For Co3Cu2 (C2/m), the volume per atom depends on the biaxial strain in the (100) plane. Using AM05 in SIESTA, we search for the biaxial strain in the (100) plane that gives 10.72 Å³, within 0.01 Å³. Consider only -0.8, 0, +0.8 and +1.6 %, since runs at any other setting are not possible here.

The first run, at 0 %, gives 10.66 Å³. With the value too low, the next setting is chosen on the side indicated by the fact that stretching a crystal usually gives it more volume. This is +1.6 %, and the result is 10.79 Å³. The line through the two most recent results meets the target at roughly +0.74 %. Rounded to an available setting, this is +0.8 %, giving 10.72 Å³. The result is within the tolerance of the target value, so no further run is needed. The search took three runs.